Goal: a maximum zone-centre phonon frequency without LO shift of 988.5 cm⁻¹, within 20.0 cm⁻¹. Candidates: 12 crystals that contain titanium. Method: LDA in the unnamed code, one candidate per run.

The table below gives the known mean atomic mass of each candidate.

| candidate | mean atomic mass (u) |
|---|---|
| TiSnSeO2 (Pmm2) | 56 |
| Ti2CuRu (P2_1/m) | 65 |
| ZrTiO4 (I-4m2) | 34 |
| HfTiO4 (P4/mmm) | 48 |
| Ti2NiCu (P2_1/m) | 54 |
| Ba2ZrTiO6 (P4mm) | 51 |
| Ti2O3 (R-3c) | 29 |
| TiO2 (P3_121) | 27 |
| ZrTi3O8 (Cmmm) | 30 |
| Sr2HfTiO6 (I4/m) | 50 |
| Ti2CuIr (P2_1/m) | 88 |
| TiZnO3 (R-3) | 32 |

For crystals that contain titanium, those with a higher mean atomic mass mostly have a lower maximum zone-centre phonon frequency without LO shift. This guides the choice. We begin with Ti2NiCu and get 324.8 cm⁻¹. Too low. Next is TiO2, whose mean atomic mass is lower (27 u). The result is 997.8 cm⁻¹. This crystal fits. The search stops here.